Which biaxial strain in the (001) plane brings the volume per atom of HfNiGe (half-Heusler) to 16.089 Å³? We accept results within 0.040 Å³. Each run is done with MACE at the MACE-MPA-0+D3(BJ) level. The list of possible settings is fixed: -2, -1, 0, +1 and +2 %. Runs at other settings are not possible.

The search begins at 0 %, with a result of 16.288 Å³.

The last result is too high. The relevant physics is that stretching a crystal usually gives it more volume. −2 % lies on the side this suggests. Its result is 15.954 Å³.

A linear estimate from the last two points puts the target near −1.2 %. We run −1 %, the closest setting. It gives 16.117 Å³.

That is within the tolerance of the target. The search ends here.